Tuning the density of Ta3NbAs3P (C2) by biaxial strain in the (001) plane

The biaxial strain in the (001) plane is sought at which the density of Ta3NbAs3P (C2) comes to 10.35 g/cm³, within 0.02 g/cm³. The density is calculated with PBE in GPAW 26.7.0. Only the settings 0, +0.8, +1.6 and +2.4 % are available for calculation.

Starting at 0 %: 10.75 g/cm³. The value so far is too high. Since stretching a crystal usually lowers its density, the next setting is +1.6 %, on the side this indicates. It gives 10.48 g/cm³. A straight line through the last two runs reaches the target at about +2.37 %. The nearest available setting is +2.4 %, which gives 10.35 g/cm³. The target is 10.35 g/cm³, and this result is within the tolerance. Total: three runs.